**Finding the biaxial strain in the (100) plane that gives Na2TiNiO4 (P2/m) a chosen mean nearest-neighbour distance**

The target is a mean nearest-neighbour distance of 2.093 Å for Na2TiNiO4 (P2/m), within 0.001 Å, and the variable to adjust is the biaxial strain in the (100) plane. Each run was a calculation with PBE in GPAW. The calculations were limited to the settings -0.75, 0, +0.75 and +1.5 %. Any answer therefore refers to one of these values rather than to a point in between.

The first run, at +1.5 %, gives 2.106 Å. It is known that stretching a crystal usually moves its atoms apart. As the result up to this point was too high, this pointed towards 0 %, which gave 2.096 Å. A linear estimate based on the last two runs gives about -0.45 %. The nearest available setting is -0.75 %, and there the result is 2.091 Å. None of the available settings met the tolerance. The target, 2.093 Å, lies between the results for -0.75 % and 0 %, two neighbouring settings, and -0.75 % comes closest with 2.091 Å. Drawing a straight line between the two results gives an estimate of about -0.45 % for the target.